The question is which biaxial strain in the (0001) plane brings the density of Si2Ge (P-3m1) to 3.42 g/cm³, within 0.01 g/cm³. Calculations with LDA in CP2K answer it. The set of possible settings is limited to -2, -1, 0, +1 and +2 %.

The search starts at -1 %. The result is 3.58 g/cm³. So far the result is too high. Since stretching a crystal usually lowers its density, the next setting is +1 %. It gave 3.47 g/cm³. The linear estimate from the last two runs is about +1.9 %. The closest setting on offer is +2 %. The result is 3.41 g/cm³. This matches the target within the tolerance. The search ends here.